The task is to find, among 11 crystals that contain lutetium, a crystal whose effective electron mass is 1.92 mₑ, within 0.07 mₑ. Each candidate is calculated in turn with PBE as implemented in SIESTA 5.4.2.

Earlier calculations provide the minimum direct gap for every candidate. These values are collected below.

| candidate | structure | minimum direct gap (eV) |
|---|---|---|
| LuYSc2O6 | P-6m2 | 3.00 |
| La2LuScO6 | P4/mmm | 1.45 |
| La5LuO9 | P3m1 | 3.85 |
| LuScIn2N4 | Cm | 0.99 |
| Lu2ScInN4 | I-4m2 | 0.65 |
| Lu2Se2S | P-6m2 | 1.76 |
| LuScAl2O6 | I-42m | 3.05 |
| LaLuAl2O6 | I-42m | 3.87 |
| LuYSc2O6 | Pm | 3.29 |
| LuSc2AlO6 | R3 | 4.40 |
| LuYAl2O6 | P4/mmm | 3.61 |

For crystals that contain lutetium, earlier results indicate that the effective electron mass is mostly larger when the minimum direct gap is larger. The search makes use of this.

1. For LuYAl2O6, the first candidate, the effective electron mass comes out as 0.46 mₑ.
2. The value falls short of the target, so we turn to a larger minimum direct gap and calculate LaLuAl2O6 (3.87 eV), which yields 0.74 mₑ.
3. With the result below the target, we continue with LuSc2AlO6, whose minimum direct gap is larger at 4.40 eV. It gives 1.92 mₑ.

No further crystals need to be examined, since this one meets the target within the tolerance.